For Sb2Se3 (Pnma), I look for the biaxial strain in the (010) plane at which the minimum direct gap comes to 1.413 eV, within 0.010 eV, using evGW0@r2SCAN in VASP 6.6.1. Before these calculations, HSE06+D3 serves to relax the crystal structures. The available runs cover -3, -2, -1 and 0 %, with nothing in between.

The first result, at 0 %, is 1.440 eV. The first run was made at an extreme of the available settings, and the value obtained was too high. Only the settings on one side therefore remain, and −2 % is taken next. It gives 1.363 eV. The linear estimate from the last two runs puts the target at about −0.7 %. At −1 %, the closest setting I can use, the value is 1.390 eV. Although 1.413 eV falls between the results for the neighbouring settings −1 % and 0 %, neither of them comes within the tolerance, so the search ends without a match. Of the two, −1 % comes closest with 1.390 eV, and interpolating linearly between them puts the target near −0.5 %.

I put all the runs described so far into the following table, in the order I made them.

```
strain (%)  minimum direct gap (eV)
0                             1.440
−2                            1.363
−1                            1.390
```